Screening of crystals that contain strontium for a target formation energy

Calculations with PBE in GPAW were run one candidate at a time to find which of 13 crystals that contain strontium gives a formation energy of -2.76 eV/atom within 0.10 eV/atom. Values of volume per atom for all candidates, taken from previous calculations, were as follows.

```json
[
  {"candidate": "NaSr2CBr (P4mm)", "volume per atom (Å³)": 30.8},
  {"candidate": "Sr2ZrTiO6 (Pmm2)", "volume per atom (Å³)": 13.6},
  {"candidate": "SrCaTa2O6 (I-42m)", "volume per atom (Å³)": 13.1},
  {"candidate": "SrGa3 (Cu3Au type)", "volume per atom (Å³)": 23.3},
  {"candidate": "Sr2HfPbO6 (Fm-3m)", "volume per atom (Å³)": 14.9},
  {"candidate": "Sr2NCl (R-3m)", "volume per atom (Å³)": 23.6},
  {"candidate": "SrCa2MgPb2 (Pmn2_1)", "volume per atom (Å³)": 34.6},
  {"candidate": "SrLi2HfGe2 (P-62m)", "volume per atom (Å³)": 20.5},
  {"candidate": "Sr2AsH (P4/mmm)", "volume per atom (Å³)": 26.7},
  {"candidate": "BaSrTiSnO6 (I-4)", "volume per atom (Å³)": 13.4},
  {"candidate": "SrLuCuS3 (Cmcm)", "volume per atom (Å³)": 21.4},
  {"candidate": "Sr2OsGeO6 (Fm-3m)", "volume per atom (Å³)": 12.1},
  {"candidate": "SrF2 (fluorite)", "volume per atom (Å³)": 16.8}
]
```

Earlier results for crystals that contain strontium showed that those with a larger volume per atom mostly had a higher formation energy. This trend was used to choose the next candidate. The search started with Sr2HfPbO6, which gave -2.45 eV/atom. Since the value exceeded the target, SrCaTa2O6 was chosen for its smaller volume per atom of 13.1 Å³. The result was -2.80 eV/atom. This crystal matched the requirement, and the search ended after two runs.